**Choice of the thickness of a film with (111) faces for a prescribed electron affinity of Rb2PdCl6 (Fm-3m)**

Objective: the thickness of a film with (111) faces at which Rb2PdCl6 (Fm-3m) has an electron affinity of 5.210 eV, to within 0.010 eV. Method: SCAN as implemented in VASP 6.6.1. All structures had been relaxed with PBEsol prior to these calculations. Calculations are available only at the following settings: 5.7, 11.4, 17.1 and 22.7 Å.

The first setting, 22.7 Å, yields 5.468 eV. An extreme setting was tried first. Its result was too high, which leaves only the settings on one side of it. Of these, 11.4 Å is run next and gives 5.370 eV. The change was in the right direction but insufficient. Continuing to 5.7 Å gives 5.209 eV. The target of 5.210 eV is thus reached within tolerance after three runs.

The runs, in chronological order, are summarized in the following table.

```
thickness (Å)	electron affinity (eV)
22.7	5.468
11.4	5.370
5.7	5.209
```